For Al2PN (P3m1), the task is to tune the pressure until the maximum zone-centre phonon frequency without LO shift is 705.4 cm⁻¹ to within 3.0 cm⁻¹. The calculations were done with LDA in GPAW 26.7.0. Only 0, 5, 10 and 15 GPa are available as settings for the runs, so intermediate values can't be checked directly.

First run: 0 GPa, giving 657.7 cm⁻¹.

That first value was too low, and because it came from the setting at the edge of the range, there's just one direction left to try. 5 GPa came next and gave 683.3 cm⁻¹.

Going by a straight line through the previous two points, the target should be near 9.3 GPa. At 10 GPa, the nearest setting on offer, the result is 706.1 cm⁻¹.

Good enough, as it's inside the tolerance, and the search ends there.